We want the strain along [100] under uniaxial stress that brings the volume per atom of CaCu2O3 (Pmmn) to 12.13 Å³, with a tolerance of 0.01 Å³. To find it, we run calculations with PET-OMAD-S in UPET at several settings. For this exercise, a calculation can be done at -3, -1.5, 0, +1.5 and +3 %, but not in between or beyond these values.

Our first try is at 0 %, and it comes out at 12.08 Å³.
So far the result is too low. Here it helps that stretching a crystal usually gives it more volume. Following that, we move to +1.5 %, which gives 12.14 Å³.
That is within the tolerance of the target, so no further runs are needed.